Find the pressure that brings the volume per atom of Zn5Se2S3 (R3m) to 20.17 Å³ within 0.04 Å³. Calculations use PBEsol in the unnamed plane-wave code. The runs are restricted to 0, 1, 2 and 3 GPa, and no other settings are available.

Run 1 at 0 GPa: 20.43 Å³.

The current result is too high. Given that pressure lowers the volume per atom, 2 GPa is the sensible next choice, and it yields 19.91 Å³.

Linearly, the target would lie at about 1.0 GPa. The closest setting available is 1 GPa. It gives 20.16 Å³.

This is within the tolerance of the target, so the search ends here.